We determine the biaxial strain in the (11-20) plane at which the minimum direct gap of GaN (wurtzite) reaches 1.875 eV within 0.020 eV, using PBEsol calculations in the unnamed code. Calculations are available only at the following settings: 0, +0.8, +1.6 and +2.4 %.

The search starts at +2.4 %, giving 1.456 eV.

An extreme setting was tried first. Its result was too low, which leaves only the settings on one side of it. Of these, +1.6 % is run next and gives 1.599 eV.

Taking the last two results as linear gives about +0.06 % for the target. The nearest available setting is 0 %, with 1.875 eV.

This agrees with the target within the tolerance. The search ends after three runs.